The question was at which strain along [0001] under uniaxial stress the volume per atom of ZnS (P6_3mc) comes to 19.79 Å³, within 0.01 Å³. We answered it with Stillinger-Weber calculations in LAMMPS 22 Jul 2025. No setting other than -0.75, 0, +0.75 and +1.5 % is accessible to the calculations.

We started at 0 % and obtained 19.75 Å³. So far the result is too low. It is known that stretching a crystal usually gives it more volume. The search therefore moves to +1.5 %. There the value is 19.85 Å³. The last two runs define a straight line that meets the target at roughly +0.60 %. The nearest setting we could use was +0.75 %, and it gave 19.79 Å³. This lies within the tolerance of the target value. No further runs are needed.